### Log: screening crystals that contain silver by band gap

Target: a band gap of 1.636 eV, within 0.090 eV, among 9 crystals that contain silver. Calculations are PBEsol in the unnamed plane-wave code, one candidate per run.

Earlier calculations give the following formation energies for the candidates:

```
candidate             formation energy (eV/atom)
CsAg2I3 (Cmcm)                           -0.8286
LiIn2AgSe4 (I-4)                         -0.6058
Ni4CuAgSn2 (Pm)                          -0.0782
CsAgO (I4/mmm)                           -0.7908
Li4Ag2PbBi (R3m)                         -0.3380
In5Ag (P4/mmm)                            0.0016
InAgS2 (P3m1)                            -0.3476
BaAgSeF (P4/nmm)                         -2.0667
NaLi3AgBr2Cl3 (Imm2)                     -1.4784
```

Earlier results for crystals that contain silver show that those with a higher formation energy mostly have a smaller band gap. I use this to choose the next candidate.

Candidate 1 is NaLi3AgBr2Cl3. Result: 2.857 eV. The result is above the target, so I picked LiIn2AgSe4, with a higher formation energy of -0.6058 eV/atom. Result: 0.765 eV. Linear estimate: formation energy about -0.9691 eV/atom. Nearest remaining: CsAg2I3, -0.8286 eV/atom. Result: 2.221 eV. The last two results point, along a straight line, to a formation energy near -0.7391 eV/atom. I ran CsAgO, whose formation energy is -0.7908 eV/atom, and got 1.425 eV. I am closing this search without a match. Going by the results so far and the rule I used to pick candidates, the crystal I want should have a formation energy between -0.8286 eV/atom and -0.7908 eV/atom, but none of the untried candidates falls in that range. The closest I got, after four runs, was 1.425 eV, for CsAgO.